Setting pressure to reach a chosen lattice parameter a in CsKGe2Cl6 (P4/mmm)

For CsKGe2Cl6 (P4/mmm), the question is which pressure yields a lattice parameter a of 5.03 Å, within 0.01 Å. The answer is sought through PBEsol calculations performed with GPAW. Only the settings 0, 1.5, 3 and 6 GPa are accessible to the calculations.

At 6 GPa, the initial calculation yields 4.93 Å. At this stage the result is too low. It is known that pressure usually shortens the lattice parameters. The search therefore moves to 1.5 GPa, where the value is 5.09 Å. The straight line through the previous two results meets the target at about 3.2 GPa. Taking the nearest available setting, 3 GPa, the value obtained is 5.03 Å. The target is thereby reached within the tolerance, which ends the search after a total of three runs.